We searched for the biaxial strain in the (010) plane at which the Fermi velocity of FeCoNiPt (Pmmm) equals 3.772 ×10⁵ m/s to within 0.010 ×10⁵ m/s. All runs used PBEsol as implemented in VASP 6.6.1. The calculations are limited to -1.6, -0.8, 0, +0.8 and +1.6 %.

A first calculation at 0 % yielded 3.666 ×10⁵ m/s. The result fell short of the target. A second run at -0.8 % was needed to see which way to move, and it gave 3.724 ×10⁵ m/s.

From the last two runs, a linear estimate puts the target at about -1.46 %. The run at the nearest setting, -1.6 %, yielded 3.799 ×10⁵ m/s. No available setting meets the tolerance. The results for -1.6 % and -0.8 %, two adjacent settings, lie on either side of 3.772 ×10⁵ m/s. The better of these is -1.6 %, giving 3.799 ×10⁵ m/s. Interpolating linearly between them, the target would be reached at about -1.31 %.